The mean nearest-neighbour distance of crystals of space group Pm and a search for a set value

We look for a crystal among 11 crystals of space group Pm with a mean nearest-neighbour distance of 2.8368 Å. A result within 0.0200 Å counts. Each candidate is calculated on its own with SevenNet-0 in SevenNet.

For each candidate, the mean atomic mass is known in advance. The values are listed here.

| candidate | mean atomic mass (u) |
|---|---|
| Cu3Ag9Sn4 | 102 |
| Al4CoNiPt2 | 77 |
| InNiCuSb | 90 |
| Co2NiPtSi4 | 60 |
| NiAg4PdSn2 | 104 |
| Pd3PtGe4 | 101 |
| Cu5PdSn2 | 83 |
| SiGe | 50 |
| Zr2TaWSi4 | 82 |
| MgHg3SeS3 | 100 |
| YAl4Ga4InN10 | 37 |

I used a trend from earlier results for crystals of space group Pm. In these, a higher mean atomic mass mostly comes with a larger mean nearest-neighbour distance. The first candidate is YAl4Ga4InN10. Its mean nearest-neighbour distance comes out as 2.1007 Å. Since the result is too low, we look for a higher mean atomic mass. NiAg4PdSn2 has 104 u. Its result is 2.8300 Å. The target is met by NiAg4PdSn2, at 2.8300 Å. In total we made two runs.